The goal here is to find, among 10 crystals of two elements, one with a band gap of 0.6 eV, within 0.1 eV. Candidates were calculated one after another with HSE06+SOC in the unnamed code.

The mean atomic mass of every candidate is already known and is listed below.

```
candidate     structure  mean atomic mass (u)
LaN           rock salt                    76
Na2Te      antifluorite                    58
Li2Se      antifluorite                    31
Ta3N5              Cmcm                    77
Ga2O3          corundum                    37
Li2Te      antifluorite                    47
CoSb3      skutterudite                   106
TlI           CsCl type                   166
ZnTe        zinc blende                    96
InSe           P6_3/mmc                    97
```

Earlier results for crystals of two elements show that those with a higher mean atomic mass mostly have a smaller band gap. This guides the choice of the next candidate.

Starting with Na2Te, the calculated band gap is 2.6 eV. Since the value is too high, the next candidate should have a higher mean atomic mass. That is CoSb3, at 106 u, and it yields 0.6 eV. So this is the crystal we were after, and no further candidates need checking.